### Screening films with (100) faces for a chosen ionisation energy

Out of 13 films with (100) faces, which one has an ionisation energy of 4.51 eV within 0.10 eV? Candidates are calculated one at a time with PBEsol in the unnamed plane-wave code to answer this. Here are the values of mean nearest-neighbour distance for the candidates, all from earlier calculations:

| candidate | crystal structure | film | mean nearest-neighbour distance (Å) |
|---|---|---|---|
| Ca2SnO4(100) | Pbam | 5.7 Å | 2.108 |
| Zn5TeSe2S2(100) | Imm2 | 6.0 Å | 2.360 |
| AlGa2N3(100) | Imm2 | 4.7 Å | 1.845 |
| LaTaSi2O8(100) | I-4m2 | 6.9 Å | 1.730 |
| TiWO5(100) | Pmn2_1 | 7.6 Å | 1.778 |
| Sr2Ca2Bi2O(100) | Imm2 | 9.6 Å | 2.694 |
| Bi2SeO2(100) | I4/mmm | 7.7 Å | 2.307 |
| Mg2ZnSe2S(100) | Cmc2_1 | 12.3 Å | 2.417 |
| Pb3Te2S(100) | I4/mmm | 11.1 Å | 2.984 |
| LiInO2(100) | I4_1/amd | 6.5 Å | 2.117 |
| FeAsSe(100) | P2_1/c | 10.7 Å | 2.276 |
| Mg5Zn10Te9S6(100) | – | 11 Å, S at the surface | 2.471 |
| KLaTi2O6(100) | I-42m | 5.5 Å | 1.967 |

Earlier results for films with (100) faces show that those with a larger mean nearest-neighbour distance mostly have a lower ionisation energy, which helps guide the choice of the next candidate.

For the first candidate, KLaTi2O6(100), the calculated ionisation energy is 5.13 eV. That is too high, so the next candidate should have a mean nearest-neighbour distance that is larger: LiInO2(100), with 2.117 Å. It gives 5.50 eV. The result for LiInO2(100) moved away from the target, against the rule of thumb, so the mean nearest-neighbour distance is evidently not all that matters. The search continues regardless. As the result lies above the target, the search continues with Mg2ZnSe2S(100), where the mean nearest-neighbour distance is larger at 2.417 Å, and obtains 6.10 eV. For Mg2ZnSe2S(100) the value went the wrong way despite the rule of thumb, which shows that the mean nearest-neighbour distance alone does not decide the outcome. Even so, the search goes on. Being too high, this calls for a candidate with a mean nearest-neighbour distance that is larger. Pb3Te2S(100), at 2.984 Å, gives 4.47 eV. Since this meets the target value 4.51 eV, the search is finished.